Dependence of the density of P (I4_132) on pressure

For P (I4_132), the pressure is sought at which the density equals 1.67 g/cm³ within 0.02 g/cm³. All runs use PBE in the unnamed plane-wave code. Calculations are available only at the following settings: -2, -1, 0, 0.7, 1.5, 3, 5, 7.5 and 10 GPa.

The search begins at 0 GPa, with a result of 1.81 g/cm³. So far the result is too high, and pressure raises the density. The search therefore moves to -2 GPa, which gives 1.68 g/cm³. That result meets the target of 1.67 g/cm³ within the tolerance, so no further runs are needed.